Target for this search: a strain normal to the plane of -0.866 % for CeO2 (fluorite), within 0.090 %, set by choosing the biaxial strain in the (001) plane. The runs are done with WC in GPAW. We can run the calculations at -1.5, -0.75, +0.75 and +1.5 %, and at no other settings.

Starting at -0.75 %, the calculation gives 0.476 %. Our value at this stage is too high, and a crystal that is stretched in a plane usually gets thinner across it. The next setting is therefore +1.5 %, with a result of -0.900 %. With this result inside the tolerance, no further runs are needed.